**Locating the biaxial strain in the (001) plane at which CoPd (P4/mmm) attains a required volume per atom**

To identify the biaxial strain in the (001) plane giving a volume per atom of 12.935 Å³ (tolerance 0.030 Å³) for CoPd (P4/mmm), we performed MEAM calculations in LAMMPS 22 Jul 2025 at several settings. Runs are available at -1, 0, +1 and +2 % and at no other settings.

At -1 %, the calculated value is 12.724 Å³. Because stretching a crystal usually gives it more volume, a result that is too low points towards +1 %. The calculation at that setting gives 13.131 Å³. The last two values, joined by a straight line, point to about 0.0 %. Since 0 % is the closest available setting, it was used next and gives 12.919 Å³. As this falls within the tolerance, the search stops, having taken three runs in total.